We want the band gap of KMgF3 (cubic perovskite) at 6.92 eV, within 0.04 eV, and need the pressure that gets us there. Method: PBEsol, program: the unnamed code. The available settings are limited to -2, -1, 0, 0.3, 0.7, 1.5, 3, 5, 7.5 and 10 GPa, and the answer must be sought among these.

Run 1 at 0.3 GPa gives 7.15 eV. That is too high, and one run doesn't show which way to go, so we tried 1.5 GPa next. It gives 7.26 eV.

Going by a linear estimate, about −2.21 GPa. The nearest setting is −2 GPa, giving 6.91 eV. Close enough to 6.92 eV, so we're done.